Using PBE in CP2K 2026.2, I look for the thickness of a film with (110) faces at which the ionisation energy of InSb (zinc blende) equals 4.528 eV, within 0.006 eV. I took crystal structures that had already been relaxed with PBEsol. Keep in mind that the calculations cover just 4.6, 6.9, 9.2 and 11.5 Å. Values in between were not computed.

The first calculation is at 9.2 Å. It gives 4.512 eV.
I am below the target and do not yet know in which direction to go. At 4.6 Å I get 4.734 eV.
The target lies between the results at 4.6 Å and 9.2 Å, so I try 6.9 Å, which lies between them. It gives 4.528 eV.
Close enough: the search finishes here, after three runs in total.